Using VASP with PBE, we search for the thickness of a film with (110) faces at which Ni (fcc) has a net spin moment per atom of 0.708 μB, to within 0.005 μB. Runs can be done at 3.7, 6.2, 8.7 and 11.2 Å, but not at any setting in between or beyond.

Our starting point is 3.7 Å, which gives 0.762 μB.

Starting at one end of the range gave a value above what we want. From here the search can only go one way, so we try 6.2 Å. The result is 0.705 μB.

That is close enough to the target of 0.708 μB, so the search ends after two runs.